The task is to find, among 10 crystals of space group P4/nmm, one with a c-axis thermal expansion coefficient at 300 K of 13 ×10⁻⁶/K to within 1 ×10⁻⁶/K. Candidates are calculated one by one with PBEsol in VASP 6.6.1. For each candidate, the bulk modulus has already been calculated. The values are as follows.

```json
[
  {"candidate": "KLiSe", "bulk modulus (GPa)": 26.22},
  {"candidate": "Mg2Ge", "bulk modulus (GPa)": 52.80},
  {"candidate": "CsLiSe", "bulk modulus (GPa)": 20.58},
  {"candidate": "HfSnSe", "bulk modulus (GPa)": 108.46},
  {"candidate": "TaSiAs", "bulk modulus (GPa)": 174.54},
  {"candidate": "RbLiSe", "bulk modulus (GPa)": 23.82},
  {"candidate": "NaZnAs", "bulk modulus (GPa)": 42.69},
  {"candidate": "KCdBi", "bulk modulus (GPa)": 22.06},
  {"candidate": "ZrSiS", "bulk modulus (GPa)": 140.66},
  {"candidate": "BaClF", "bulk modulus (GPa)": 48.26}
]
```

Earlier results for crystals of space group P4/nmm show that those with a higher bulk modulus mostly have a smaller c-axis thermal expansion coefficient at 300 K. This guides the choice of candidate.

The search begins with KLiSe, which gives 26 ×10⁻⁶/K. With the result above the target, HfSnSe follows, having a bulk modulus of 108.46 GPa, which is higher. Its result is 7 ×10⁻⁶/K. The result falls short of the target. The next candidate is therefore BaClF, whose bulk modulus is lower at 48.26 GPa, and it yields 14 ×10⁻⁶/K. With the target of 13 ×10⁻⁶/K met within the tolerance, the search ends here, after three runs, with this crystal.